For AlIn2SbAs2 (I-4m2), the question is what biaxial strain in the (001) plane gives a maximum zone-centre phonon frequency without LO shift of 324.31 cm⁻¹, within 0.90 cm⁻¹. Runs at different settings were calculated in UPET with PET-OMat-S. Only a fixed set of settings is available for the runs, namely -3, -2, -1 and 0 %.

Starting at 0 %, the calculated value is 317.05 cm⁻¹. Since the first result was too low and it came from the setting at the very end of the range, the search had to move in the only direction left. This led to −2 %, which gave 329.29 cm⁻¹.

From the last two runs, a straight line would reach the target near −1.2 %. Since the nearest available setting is −1 %, the next run uses it and gives 323.79 cm⁻¹. This result is close enough to the target of 324.31 cm⁻¹, and the search stops after three runs.